Among 9 crystals that contain titanium, we look for one whose density is 12.67 g/cm³, to within 0.20 g/cm³. Each candidate is calculated separately with PBEsol+D3(BJ)+ATM, using GPAW 26.7.0.

The following table shows the mean atomic mass for all candidates, taken as known.

```
candidate	mean atomic mass (u)
TiO (WC type)	32
TiAl (WC type)	37
TiSe (NiAs type)	63
BaTiO3 (P4mm)	47
TiC (rock salt)	30
Ti2O (CdI2 type)	37
TiAu (WC type)	122
TiSe (P4/nmm)	63
TiRh3 (Cu3Au type)	89
```

The choice is guided by what earlier results show for crystals that contain titanium. Within this group, a higher mean atomic mass mostly comes with a higher density.

1. Our starting candidate is TiSe (NiAs type). Its density turns out to be 6.60 g/cm³.
2. Since the value is too low, the next candidate should have a higher mean atomic mass. We take TiAu, with 122 u, which gives 12.63 g/cm³.

This is close enough to the target, so we have found the crystal in question.